At what shear strain between [0001] and [1-100] does the band gap of LiNbO3 (R3c) reach 3.23 eV within 0.01 eV? Runs with PBEsol in SIESTA 5.4.2 settle this. Calculations are available only at 0, +1.2, +2.4 and +3.6 %, so the answer must be chosen from these settings.

In the first run, at 0 %, the value obtained is 3.29 eV. The value from the first run, made at a limiting setting, exceeds the target. The search therefore continues on the only side left, where +2.4 % gives 3.23 eV. This meets the target of 3.23 eV within the tolerance, and no further runs are needed.